Calculations with r2SCAN in VASP tell us at which biaxial strain in the (001) plane the band gap of SnO2 (rutile) equals 1.639 eV within 0.020 eV. Only the settings -1.6, -0.8, 0, +0.8 and +1.6 % are available for a run, and the search stays within them.

We start at 0 % and obtain 1.732 eV.
The value is too high, but one run cannot tell us the direction. So we try +0.8 % and obtain 1.651 eV.
The result falls within the tolerance, which completes the search.